# Locating the biaxial strain in the (0001) plane at which ZnGaAsS (R3m) reached the desired volume per atom

Calculations with r2SCAN+D3(BJ)-ATM in the unnamed plane-wave code were made to find at which biaxial strain in the (0001) plane the volume per atom of ZnGaAsS (R3m) would come to 21.023 Å³, with a tolerance of 0.050 Å³. No settings other than -1.6, -0.8, 0, +0.8 and +1.6 % could be used for the runs.

Starting at +0.8 %, the calculation gave 21.284 Å³. Because stretching a crystal usually gives it more volume, and the value up to this point was too high, 0 % was taken as the next setting. It yielded 21.029 Å³. The result was therefore close enough to the target of 21.023 Å³, and no further runs were made.